## The strain along [11-20] under uniaxial stress at which LiNbO3 (R3c) reaches a target volume per atom

We look for the strain along [11-20] under uniaxial stress that brings the volume per atom of LiNbO3 (R3c) to 10.45 Å³ within 0.01 Å³, using PBEsol in VASP. Only -2, -1, 0, +1 and +2 % are available as settings for the runs.

A first run at 0 % returns 10.51 Å³. We know that stretching a crystal usually gives it more volume. With the current value too high, this points to -2 %, which yields 10.40 Å³.

Through the last two results, a straight line hits the target near -1.1 %. At -1 %, the nearest setting we can use, we get 10.45 Å³. We accept this result, since it falls within the tolerance around the target 10.45 Å³. The search ends after three runs.